### Screening of crystals of space group R3m that contain sulfur by effective hole mass

This entry records a search among 10 crystals of space group R3m that contain sulfur for one with an effective hole mass of 0.513 mₑ, to within 0.010 mₑ. Candidates are calculated one after another using PBEsol in Quantum ESPRESSO.

The band gap of each candidate is known from earlier calculations and is listed below.

| candidate | band gap (eV) |
|---|---|
| Mg5TeS4 | 1.078 |
| MgZn2BeS4 | 2.641 |
| VTl3Se3S | 1.410 |
| BaMgSO | 2.518 |
| MgCd3Se3S | 0.805 |
| Cd2Pb3Te2S3 | 0.461 |
| CaMgSO | 2.122 |
| Zn4CdS5 | 1.529 |
| SrMgSO | 2.242 |
| NbAg3TeS3 | 1.401 |

For crystals of space group R3m that contain sulfur, previous results indicate that the effective hole mass is mostly larger when the band gap is larger. This is used to order the candidates.

1. The search began with CaMgSO. Its effective hole mass came out as 0.583 mₑ.
2. The result exceeds the target. The next candidate is therefore Zn4CdS5, whose band gap is smaller at 1.529 eV. Its result was 0.505 mₑ.

The result matches the target of 0.513 mₑ, so this is the crystal that was looked for. The search took two runs.